Calculations with SevenNet-l3i5 in SevenNet 0.13.0 were used to find the share of Ir replaced by Ni at which Ir (fcc) attains a shear modulus of 121.7 GPa, within 2.0 GPa. Results can be obtained at 0, 25, 50, 75 and 100 %, and at no other settings.

The first run, at 100 %, gave 85.9 GPa. With the first run placed at the end of the range and its value found to be too low, the settings on one side were excluded. The calculation at 50 % followed and gave 101.0 GPa. The direction proved correct but the step too small, and a further run at 25 % gave 110.8 GPa. The last step went in the right direction but not far enough, so the next run was made further on, at 0 %. It gave 122.7 GPa. This lies within the tolerance, and the search was ended after four runs. Exactly 121.7 GPa would be obtained at about 2.1 %, according to interpolation between the runs.